For Zn3CdSeS3 (R3m), we want a volume per atom of 22.2 Å³ (within 0.1 Å³) and ask which biaxial strain in the (0001) plane gives it. Calculations with PBEsol in VASP were used to find out. The calculations could be done at 0, +1, +2 and +3 % only.

The run at 0 % comes out at 21.3 Å³.

Since stretching a crystal usually gives it more volume and our value was too low, it made sense to try +2 % next. That run gave 21.9 Å³.

The linear estimate from the last two runs is about +3.0 %. We used +3 %, the nearest available setting, which gives 22.1 Å³.

We stopped here, since this result is within the tolerance. In total the search took three runs.